Which of the 11 crystals of space group Cm reaches a maximum zone-centre phonon frequency without LO shift of 343.3 cm⁻¹, within 10.0 cm⁻¹? To answer this, SevenNet-0 calculations in SevenNet are run for one candidate at a time.

From earlier calculations, the bulk moduli of the candidates are as follows.

| candidate | bulk modulus (GPa) |
|---|---|
| Nb3W3C2N4 | 213 |
| Si2Ge2Sn | 57 |
| CuAgSi4As6 | 61 |
| Mg3HgS4 | 52 |
| CoNi4Pt3Si8 | 163 |
| MgZn2CdTe4 | 38 |
| Mg6Te3SeS2 | 40 |
| CoNi2RuSi8 | 148 |
| Ge3SnTe3Se | 30 |
| CoNiRu | 227 |
| TaNb5C3N3 | 296 |

For crystals of space group Cm, earlier results point to a link: a higher bulk modulus usually comes with a higher maximum zone-centre phonon frequency without LO shift. The search uses this as a guide.

For TaNb5C3N3, the first candidate, the maximum zone-centre phonon frequency without LO shift comes out as 593.3 cm⁻¹. The value lies above the target, so the search turns to a lower bulk modulus and takes CoNi4Pt3Si8, at 163 GPa. This gives 367.4 cm⁻¹. Drawing a straight line through the two latest results gives a bulk modulus of about 149 GPa. Among the remaining crystals, CoNi2RuSi8 (148 GPa) is nearest, with a result of 339.9 cm⁻¹. Thus the crystal being looked for is found after three runs.